Here we search 14 crystals that contain silver for an elastic constant C12 of 112 GPa, allowing 7 GPa either way. Every calculation is a PET-OMAD-S run in UPET, made for one candidate before moving on. We begin with the formation energy of each candidate, known from previous calculations and set out below.

\begin{tabular}{lrr}
\hline
candidate & structure & formation energy (eV/atom) \\
\hline
LiLaAg2 & P4/mmm & -0.119 \\
AgPtRu3 & R3m & 0.234 \\
BaMgAgGe2 & I-4m2 & -0.455 \\
Li2CdAg & F-43m & -0.235 \\
CdAg & CsCl type & -0.075 \\
GaAgTeSe & P3m1 & -0.144 \\
BaNbAg2Sb4 & P4mm & -0.243 \\
AgPt3 & Cu3Au type & 0.029 \\
MgCdAg2 & Heusler & -0.186 \\
TiZnAg2 & Heusler & -0.029 \\
Hf2CdAg & P4mm & -0.128 \\
Al2AgPd & Heusler & -0.456 \\
CuAg & P4/mmm & 0.098 \\
AlAg & NiAs type & -0.093 \\
\hline
\end{tabular}

Earlier results for crystals that contain silver show that those with a higher formation energy mostly have a higher elastic constant C12. We use this to guide the choice.

The first candidate is BaMgAgGe2, whose elastic constant C12 comes out at 24 GPa. Too low, so a higher formation energy is wanted. We take GaAgTeSe (-0.144 eV/atom), which yields 57 GPa. The result is below the target. The next candidate should have a higher formation energy, and AgPt3, at 0.029 eV/atom, gives 192 GPa. A linear estimate from the last two results points to a formation energy of roughly -0.074 eV/atom. Among those not yet tried, CdAg lies nearest with -0.075 eV/atom, and we obtain 90 GPa. Drawing a straight line through the two most recent results, we expect the target near a formation energy of -0.053 eV/atom. The closest remaining candidate is TiZnAg2, at -0.029 eV/atom, which yields 113 GPa. This is the crystal we were looking for, so the search ends here.